r2SCAN calculations in the unnamed plane-wave code, one candidate at a time, seek a longitudinal speed of sound of 7.264 km/s (within 0.100 km/s) among 10 crystals of four elements.

Values of volume per atom for the candidates, taken from earlier calculations:

```json
[
  {"candidate": "GaIn2As2P", "structure": "P3m1", "volume per atom (Å³)": 25.7},
  {"candidate": "Ba2ZrHfO6", "structure": "P4/mmm", "volume per atom (Å³)": 14.7},
  {"candidate": "Ba2ZrSnO6", "structure": "P4/mmm", "volume per atom (Å³)": 14.5},
  {"candidate": "Zr3TiNi4Ge4", "structure": "P-43m", "volume per atom (Å³)": 16.3},
  {"candidate": "RbSeCF3", "structure": "P2_1/c", "volume per atom (Å³)": 21.7},
  {"candidate": "YCd4BiO4", "structure": "P4/mmm", "volume per atom (Å³)": 18.3},
  {"candidate": "LuYAl2O6", "structure": "Imm2", "volume per atom (Å³)": 10.0},
  {"candidate": "K3NaSe2O8", "structure": "P-3m1", "volume per atom (Å³)": 15.8},
  {"candidate": "Ti2VCN2", "structure": "I4/mmm", "volume per atom (Å³)": 9.3},
  {"candidate": "YCd4SbO4", "structure": "P4/mmm", "volume per atom (Å³)": 17.9}
]
```

The choice is guided by earlier results for crystals of four elements: where the volume per atom is larger, the longitudinal speed of sound is mostly lower.

The first candidate is Ba2ZrHfO6, with a longitudinal speed of sound of 6.519 km/s. Too low, hence a smaller volume per atom. Ba2ZrSnO6, at 14.5 Å³, gives 6.664 km/s. This is too low, so a crystal with a smaller volume per atom comes next: LuYAl2O6, with 10.0 Å³. It gives 7.194 km/s. With the result inside the tolerance of the target, this crystal is the one sought. The search took three runs.